This entry records a search over pressure for CoSn (P6/mmm). The target is a mean nearest-neighbour distance of 2.5280 Å, within 0.0040 Å, and each run is a PBEsol calculation in VASP. The available runs cover 0, 5, 10 and 20 GPa and nothing in between.

The first run, at 0 GPa, gives 2.5781 Å. At this point the value was too high, and it is known that pressure usually brings the atoms closer together. Following that, I tried 5 GPa, which gave 2.5509 Å.

A straight line through the last two runs reaches the target at about 9.2 GPa. The nearest setting available is 10 GPa, which gives 2.5274 Å. That is close enough, so no further runs were needed.